The aim was a mean nearest-neighbour distance of 1.948 Å for IrO2 (rutile), with a tolerance of 0.002 Å, reached by varying the pressure. All runs were done in UPET 0.3.1 at the PET-OMAD-S level. Runs were available for 0, 3, 6, 9 and 12 GPa, and only for these.

Starting at 12 GPa, the calculation returned 1.924 Å. The value so far was too low. Because pressure usually brings the atoms closer together, the next run used 9 GPa, which gave 1.931 Å. A linear estimate from the last two runs put the target at about 1.7 GPa. The run was made at 3 GPa, the closest setting available, and gave 1.945 Å. The step had been in the right direction but too short. The next run, at 0 GPa, went further and gave 1.953 Å. The closest result was 1.945 Å, obtained with 3 GPa. No setting fell within the tolerance: the neighbouring settings 0 GPa and 3 GPa gave results on either side of 1.948 Å, and a straight line between them reached it at about 1.9 GPa.